## A target minimum direct gap among crystals that contain hafnium

Target: a minimum direct gap of 1.569 eV, within 0.100 eV, among 13 crystals that contain hafnium. Each candidate is calculated in turn using LDA in VASP.

Earlier calculations supply the formation energy for the candidates, tabulated here.

| candidate | structure | formation energy (eV/atom) |
|---|---|---|
| BaCaHf2O6 | Amm2 | -3.75 |
| Hf2GeN4 | P2_1/m | -1.29 |
| Zr3HfSe8 | P-4m2 | -1.10 |
| Ba2HfSi2O8 | P4bm | -3.44 |
| HfGeO4 | Cmmm | -2.95 |
| HfTiO4 | P-42_1m | -3.68 |
| SrHfTiPbO6 | I-4 | -3.25 |
| NaCaHfNbO6 | F-43m | -3.26 |
| HfTiPb2O6 | P4/m | -2.78 |
| Hf3TiO8 | Pmm2 | -3.80 |
| Sc2HfGeO7 | Cm | -3.36 |
| ZrHf3O8 | P2/m | -3.90 |
| Mg2HfPbO6 | Amm2 | -2.35 |

For crystals that contain hafnium, earlier data link a higher formation energy to a smaller minimum direct gap in most cases, and this steers the selection.

Candidate one is Sc2HfGeO7: 4.632 eV. The last result is too high, so a crystal with a higher formation energy comes next: Hf2GeN4, at -1.29 eV/atom. It gives 1.624 eV. This crystal is the one sought, and the search ends.